This section searches 9 crystals of space group Imm2 for a formation energy of -0.75 eV/atom within 0.02 eV/atom. Each candidate is calculated in turn with AM05 in SIESTA. Each candidate comes with a known mean atomic mass, collected in the table below.

| candidate | mean atomic mass (u) |
|---|---|
| Ga2InAs3 | 79.84 |
| Ga2InP3 | 57.86 |
| AlIn2SbP2 | 73.39 |
| Li2GeSe3 | 53.90 |
| Ta2V2Si7Ge | 61.08 |
| Al2W2SO7 | 47.14 |
| Ga2InN3 | 49.38 |
| ZnHg4Se3S2 | 116.88 |
| Ga2InSb3 | 103.26 |

For crystals of space group Imm2, earlier results link a higher mean atomic mass to a mostly higher formation energy, and the search relies on this link. Our first calculation, for Ga2InP3, gives a formation energy of -0.32 eV/atom. Since the result is too high, the next candidate has a lower mean atomic mass. We choose Al2W2SO7 (47.14 u) and obtain -2.02 eV/atom. A linear estimate from the last two results places the target near a mean atomic mass of 55.15 u. The nearest remaining candidate is Li2GeSe3 (53.90 u), which yields -0.76 eV/atom. The result matches the target within the tolerance, which identifies this crystal as the one sought.